Matching a chosen formation energy within crystals of space group C2/m

Runs with LDA in SIESTA are made on 13 crystals of space group C2/m, one candidate at a time, to find one with a formation energy of -1.789 eV/atom to within 0.070 eV/atom. The mean nearest-neighbour distance of each candidate is known from earlier calculations:

<table>
<tr><th>candidate</th><th>mean nearest-neighbour distance (Å)</th></tr>
<tr><td>HfSnS4</td><td>2.530</td></tr>
<tr><td>HfWSi4</td><td>2.623</td></tr>
<tr><td>FeCoPt</td><td>2.523</td></tr>
<tr><td>In2Ag</td><td>3.029</td></tr>
<tr><td>NiRuSi4</td><td>2.311</td></tr>
<tr><td>TiTaSe2S2</td><td>2.459</td></tr>
<tr><td>TiSnSe4</td><td>2.590</td></tr>
<tr><td>VPt2Te6</td><td>2.684</td></tr>
<tr><td>Zr2CN</td><td>2.284</td></tr>
<tr><td>B3PN2</td><td>1.510</td></tr>
<tr><td>GeSnBi4Te8</td><td>3.044</td></tr>
<tr><td>Hf2SiGeO8</td><td>1.860</td></tr>
<tr><td>NiIrSi4</td><td>2.342</td></tr>
</table>

Among crystals of space group C2/m, a larger mean nearest-neighbour distance has mostly gone with a higher formation energy in earlier results. The search uses this as a guide.

1. We begin with GeSnBi4Te8. Its formation energy is calculated as -0.216 eV/atom.
2. That is too high, so a crystal with a smaller mean nearest-neighbour distance is next: Zr2CN, whose mean nearest-neighbour distance is 2.284 Å. It gives -1.746 eV/atom.

This is the crystal we were looking for, so the search stops here.